We seek, among 9 cerium-doped crystals, a crystal whose change in volume per atom is 3.44 % to within 0.20 %. Each candidate is calculated in turn using PET-OMat-S in UPET. For each candidate, the distance to the site's neighbours from earlier calculations is:

```
candidate,crystal structure,defect,mean distance to neighbours (Å)
SrTiO3,cubic perovskite,"Ce-doped, cell of 40 atoms",2.139
Si3N4,P6_3/m,"Ce-doped, cell of 28 atoms",2.134
In2O3,R-3c,"Ce-doped, cell of 30 atoms",2.332
HfN,rock salt,"Ce-doped, cell of 32 atoms",2.385
SiGeSnN4,P2_1/m,"Ce-doped, cell of 28 atoms",2.186
MoN,P6_3/mmc,"Ce-doped, cell of 32 atoms",2.363
Si2GeN4,Pm,"Ce-doped, cell of 28 atoms",2.136
La2O3,P-3m1,"Ce-doped, cell of 30 atoms",2.474
ScInO3,R3c,"Ce-doped, cell of 40 atoms",2.279
```

The choice is guided by a trend seen in earlier results for cerium-doped crystals: a larger distance to the site's neighbours mostly comes with a smaller change in volume per atom.

Start with Ce-doped SrTiO3. The result is 5.16 %. The result exceeds the target. We therefore choose Ce-doped ScInO3, whose distance to the site's neighbours is larger (2.279 Å), and obtain 1.04 %. A straight line through the last two results puts the target at a distance to the site's neighbours of about 2.197 Å. Of the remaining candidates, Ce-doped SiGeSnN4 comes nearest (2.186 Å). It gives 2.09 %. Result: no crystal found. The target was 3.44 %, and by the guiding rule the distance to the site's neighbours of a suitable crystal should lie between 2.139 Å and 2.186 Å. None of the candidates not yet tried has distance to the site's neighbours in this interval. The nearest value obtained was 2.09 %, for Ce-doped SiGeSnN4.